The target is a density of 7.149 g/cm³, within 0.100 g/cm³, among 11 crystals that contain magnesium. Each candidate's density is calculated in turn with PBE in GPAW. Below is the mean atomic mass of each candidate, which is already known.

| candidate | structure | mean atomic mass (u) |
|---|---|---|
| Li4Mg2GaAu | R3m | 42.88 |
| Mg2ZnPd | Heusler | 55.10 |
| LiMg2Hg | Heusler | 64.03 |
| Mg3ZnF8 | Pmmm | 24.19 |
| MgCdHg2Te3S | Pm | 119.09 |
| SrMgTi2O6 | I4mm | 30.37 |
| MgCoF4 | Cmmm | 26.54 |
| Mg2In3Ag3 | P-6m2 | 89.58 |
| YMgAuPb | F-43m | 129.35 |
| Mg5ZnO6 | P2/m | 23.57 |
| MgCdW2O8 | P2 | 52.70 |

The choice of candidates rests on earlier results for crystals that contain magnesium: those with a higher mean atomic mass mostly have a higher density.

First candidate: LiMg2Hg, giving 5.424 g/cm³.

That is too low, so the next candidate has a higher mean atomic mass: Mg2In3Ag3, at 89.58 u. It gives 7.146 g/cm³.

This is the crystal in question. The search is finished after two runs.